The ionisation energy of 10 films that contain selenium is calculated one candidate at a time, with r2SCAN+rVV10 in the unnamed plane-wave code, until one comes within 0.04 eV of 5.16 eV.

For each candidate, the mean nearest-neighbour distance has been determined in earlier calculations:

```
candidate          crystal structure    film  mean nearest-neighbour distance (Å)
Zn4TeSe2S(11-20)                P3m1  10.0 Å                                2.384
RuTeSe(010)                   Pmn2_1  18.5 Å                                2.492
SnPbSeS(11-20)                   R3m   6.4 Å                                2.630
Cu4SeO(110)                    P-43m   9.9 Å                                1.973
SnPb2Te2Se(10-10)              P-3m1  11.8 Å                                2.986
PbSe2(100)                    I4/mcm   6.4 Å                                2.596
SnPb2Se3(11-20)                P-3m1   8.5 Å                                2.802
Pb5Te3Se2(11-20)                R-3m   4.5 Å                                2.926
BeCdTeSe(11-20)                 P3m1  12.5 Å                                2.356
FeAsSe(010)                   P2_1/c  11.6 Å                                2.291
```

Previous results for films that contain selenium show mean nearest-neighbour distance and ionisation energy varying in opposite directions in most cases, those with a larger mean nearest-neighbour distance having a lower ionisation energy. This was used to direct the search. The first candidate is SnPbSeS(11-20), with a calculated ionisation energy of 4.35 eV. The value falls short of the target. The next candidate therefore has a smaller mean nearest-neighbour distance: Cu4SeO(110), at 1.973 Å, which gives 5.15 eV. Its value lies within the tolerance, and it is thus the crystal sought.